The minimum direct gap of 10 crystals of space group Fm-3m is computed candidate by candidate at the HSE06@PBE level in GPAW 26.7.0 until a value of 2.824 eV within 0.200 eV is obtained. The crystal structures were not relaxed in these calculations but taken from a prior relaxation with PBE. The table below lists the previously known mean atomic mass of each candidate.

| candidate | mean atomic mass (u) |
|---|---|
| Ba2TaBiSe6 | 113.84 |
| Li3Bi | 57.45 |
| K2PtCl6 | 54.00 |
| Li3As | 23.94 |
| RbPb2IO6 | 72.28 |
| K2PtI6 | 114.96 |
| Rb2PtBr6 | 93.94 |
| Ba2CaMoO6 | 50.67 |
| RbKZn2F6 | 36.93 |
| Na6CdCl8 | 35.60 |

In previous results for crystals of space group Fm-3m, the mean atomic mass and the minimum direct gap tend to move in opposite directions, so a higher mean atomic mass is taken to indicate a smaller minimum direct gap when candidates are selected.

Calculation of the first candidate, Ba2CaMoO6, gives 3.928 eV. As the result is too high, RbPb2IO6 is calculated next, its mean atomic mass of 72.28 u being higher. It yields 3.410 eV. The target is estimated at a mean atomic mass of about 96.73 u by a straight line through the last two points, and Rb2PtBr6, with 93.94 u, is the closest remaining choice. It gives 2.306 eV. The wanted crystal could not be located among the candidates examined. It is inferred from the results and the governing rule that its mean atomic mass lies between 72.28 u and 93.94 u, a range in which no untried candidate is found. Across the three runs performed, the closest value, 2.306 eV, was computed for Rb2PtBr6.